Finding the biaxial strain in the (100) plane that gives PbTiO3 (P4mm) its wanted minimum direct gap

For PbTiO3 (P4mm), we search for the biaxial strain in the (100) plane that brings the minimum direct gap to 2.17 eV, within 0.01 eV. Each run uses WC in FLEUR. The crystal structures come from an earlier relaxation with PBEsol. Only the settings -1.5, -0.75, 0, +0.75 and +1.5 % are available for a run, and the search stays within them.

We start at 0 % and obtain 2.22 eV.

The result lies above the target, and one run leaves the direction open. We therefore calculate at +0.75 % and find 2.28 eV.

From a straight line through the last two points, the target lies at about -0.63 %. The nearest setting, -0.75 %, gives 2.17 eV.

With this value inside the tolerance, no further run is needed.